At which biaxial strain in the (001) plane does the mean nearest-neighbour distance of CaMgSi2O6 (C2/c) come to 1.7427 Å, within 0.0006 Å? I tried to answer this with MACE-MPA-0+D3(BJ) calculations in MACE 0.3.16. Only the following settings could be computed: -2, -1, 0, +1 and +2 %.

The first calculation, at 0 %, comes out at 1.7389 Å. So far the value was too low. It is well established that stretching a crystal usually moves its atoms apart, so the next setting to try was +1 %, and it gave 1.7428 Å. Since this is within the tolerance, there was no need for another run. An interpolation between the runs suggests that exactly 1.7427 Å is reached near +0.97 %.